## Locating the biaxial strain in the (11-20) plane at which GaAlP2 (R3m) attains a target mean nearest-neighbour distance

The target is a mean nearest-neighbour distance of 2.352 Å ± 0.002 Å for GaAlP2 (R3m). The biaxial strain in the (11-20) plane is varied and each setting is evaluated with PET-MAD-S 1.6 in UPET 0.3.1. Calculations are available only at the following settings: -2.25, -1.5, -0.75 and 0 %.

The first setting, -1.5 %, yields 2.341 Å. The current value is too low. Since stretching a crystal usually moves its atoms apart, the next run uses -0.75 % and gives 2.353 Å. With this result inside the tolerance, the search concludes after two runs.